# Matching a required ionisation energy within films that contain nitrogen

Goal: pick, from 11 films that contain nitrogen, a crystal with an ionisation energy of 5.072 eV within 0.060 eV. The ionisation energy comes from PBE runs in GPAW 26.7.0 with local orbitals, one candidate at a time. Earlier calculations give the band gap of each candidate, as listed below.

| candidate | crystal structure | film | band gap (eV) |
|---|---|---|---|
| Ge3N4(0001) | P6_3/m | 4.7 Å | 0.3 |
| GeSnN2(010) | Ima2 | 7.8 Å | 1.1 |
| AlBN2(11-20) | R3m | 5.7 Å | 2.7 |
| B2AsN(010) | C2/m | 6.5 Å | 0.3 |
| SiGeN2O(100) | P2_1 | 9.7 Å | 2.8 |
| B2PN(11-20) | R3m | 7.3 Å | 0.2 |
| NbNO(110) | I4_1md | 5.6 Å | 1.7 |
| CdSiN2(11-20) | R3m | 6.3 Å | 0.6 |
| AlN(10-10) | P6_3/mmc | 5.7 Å | 1.8 |
| In2AsN(11-20) | P3m1 | 7.9 Å | 0.4 |
| Si3N4(0001) | P6_3/m | 4.4 Å | 1.2 |

For films that contain nitrogen, earlier results link a larger band gap to a higher ionisation energy in most cases, and the search follows this trend.

We start with AlBN2(11-20), which gives 5.301 eV. That is too high, so the next candidate has a smaller band gap: AlN(10-10), at 1.8 eV. It gives 5.064 eV. This crystal fits the target of 5.072 eV, and the search stops here.